### Tuning the density of Co4AsC2Cl (P-6m2) by pressure

Using VASP with PBEsol, runs at several values of the pressure are made until the density of Co4AsC2Cl (P-6m2) is within 0.020 g/cm³ of 7.312 g/cm³. Runs are available only at the following settings: 0, 2, 4 and 8 GPa.

The first calculation is done at 0 GPa and comes out at 7.268 g/cm³.

The value so far is too low. Since pressure raises the density, the next setting to try is 4 GPa, and it gives 7.415 g/cm³.

A straight line through the last two runs reaches the target at about 1.2 GPa. The nearest available setting is 2 GPa, which gives 7.343 g/cm³.

No setting meets the tolerance. The target of 7.312 g/cm³ lies between the results for 0 GPa and 2 GPa, but neither is close enough. The closest is 2 GPa, with 7.343 g/cm³. A straight line between the two results reaches 7.312 g/cm³ at about 1.2 GPa.